Which pressure brings the mean nearest-neighbour distance of La2ScRuO6 (P4/mmm) to 2.164 Å, within 0.001 Å? Calculations with MACE-MPA-0 in MACE can answer this. Runs are possible at 0, 1.5, 3 and 6 GPa and at no other settings.

At 0 GPa, the calculation gives 2.173 Å. Because pressure usually brings the atoms closer together, and the current value is too high, the appropriate next step is 1.5 GPa. The run there gives 2.168 Å. Drawing a straight line through the two most recent points puts the target near 2.7 GPa, so the next run is at 3 GPa, the closest setting available, and it yields 2.162 Å. The search ends without a suitable setting. The target of 2.164 Å lies between the results for 1.5 GPa and 3 GPa, which are neighbouring settings, but neither result falls within the tolerance. The closer of the two is 3 GPa, with 2.162 Å. A linear interpolation between the two results reaches the target at roughly 2.5 GPa.

Below is a summary of every run mentioned above, listed in the order in which it was made.

```
pressure (GPa),mean nearest-neighbour distance (Å)
0,2.173
1.5,2.168
3,2.162
```